At which share of Si replaced by As does the lattice parameter b of TaNbSi2 (Pmm2) come to 3.89 Å, within 0.01 Å? This is answered with calculations in VASP, using PBEsol. The only settings that can be computed are 0, 6.25, 12.5 and 25 %.

The search starts at 0 %. The result is 3.98 Å.

With the starting setting at the edge of what is available and its result above the target, the search can only proceed in one direction. It moves to 12.5 %, where the calculation returns 3.89 Å.

That meets the target of 3.89 Å. No further runs are needed.